**Searching crystals that contain gallium for a chosen minimum direct gap**

Here the goal is a minimum direct gap of 1.5 eV, to within 0.1 eV, and the candidates are 11 crystals that contain gallium. Using RPBE in GPAW, we calculate them one at a time.

From previous calculations, the candidates have these values of mean nearest-neighbour distance:

| candidate | structure | mean nearest-neighbour distance (Å) |
|---|---|---|
| AlGa2As2P | Imm2 | 2.452 |
| LuAlGaN3 | Imm2 | 2.119 |
| GaAlN2 | Pmn2_1 | 1.935 |
| Y2GaN3 | P3m1 | 2.147 |
| Ga2AsP | R3m | 2.447 |
| Ga3AsP2 | Imm2 | 2.434 |
| Al3GaSb2As2 | Fmm2 | 2.581 |
| GaN | wurtzite | 2.003 |
| Ga2AsP | P-4m2 | 2.456 |
| AlGa2As3 | I-4m2 | 2.511 |
| AlGa2P3 | I-4m2 | 2.410 |

For crystals that contain gallium, earlier results show that mean nearest-neighbour distance and minimum direct gap tend to move in opposite directions: a larger mean nearest-neighbour distance mostly means a smaller minimum direct gap. We use this to pick the next candidate.

1. We start with Ga2AsP (R3m), which comes out at 0.6 eV.
2. The value lies below the target. A crystal with a smaller mean nearest-neighbour distance should help, so LuAlGaN3 (2.119 Å) is next, giving 1.3 eV.
3. A straight line through the last two results puts the target at a mean nearest-neighbour distance of about 2.025 Å. Of the crystals left, GaN comes closest, at 2.003 Å, and it gives 1.5 eV.

So this is the crystal we set out to find, and it took three runs to get there.